## Finding a target elastic constant C11 among crystals of space group P3m1

Among 10 crystals of space group P3m1, the search looks for one with an elastic constant C11 of 253 GPa (within 5 GPa). Each candidate is calculated separately with EAM in LAMMPS. Listed below is the mean nearest-neighbour distance for each candidate, known from calculations carried out earlier.

<table>
<tr><th>candidate</th><th>mean nearest-neighbour distance (Å)</th></tr>
<tr><td>CoCu2Ag</td><td>2.571</td></tr>
<tr><td>Co3CuAg2</td><td>2.584</td></tr>
<tr><td>NiAg</td><td>2.601</td></tr>
<tr><td>CoNiPd</td><td>2.534</td></tr>
<tr><td>Cu3AgPt2</td><td>2.594</td></tr>
<tr><td>TaCoW</td><td>2.679</td></tr>
<tr><td>Ti2TaCu3</td><td>2.687</td></tr>
<tr><td>FeNiPt</td><td>2.514</td></tr>
<tr><td>Fe2Co5Pt3</td><td>2.525</td></tr>
<tr><td>TiCu</td><td>2.681</td></tr>
</table>

Within crystals of space group P3m1, previous results show an opposite trend between the two properties: as the mean nearest-neighbour distance increases, the elastic constant C11 mostly decreases. The next candidate is chosen with this in mind.

1. The first candidate is TiCu, and its elastic constant C11 comes out as 138 GPa.
2. That is below the target. The next candidate therefore has a smaller mean nearest-neighbour distance: CoNiPd, at 2.534 Å, which gives 255 GPa.

This crystal fits the search, and no further candidates are needed.